# Adjusting biaxial strain in the (010) plane to set the minimum direct gap of CdTiO3 (Pna2_1)

Calculations with PBEsol in VASP 6.6.1 were used to find the biaxial strain in the (010) plane that brings the minimum direct gap of CdTiO3 (Pna2_1) to 2.20 eV within 0.01 eV. The computed settings are restricted to -2.25, -1.5, -0.75 and 0 %.

At -1.5 %, the first calculation yields 2.24 eV. Too high. With only one run, the direction is unknown, so 0 % was tried next. The result is 2.38 eV. A straight line through the last two runs reaches the target at about -1.93 %. The nearest available setting is -2.25 %, which gives 2.20 eV. The deviation from the target of 2.20 eV is within the tolerance, and the search ends after three runs.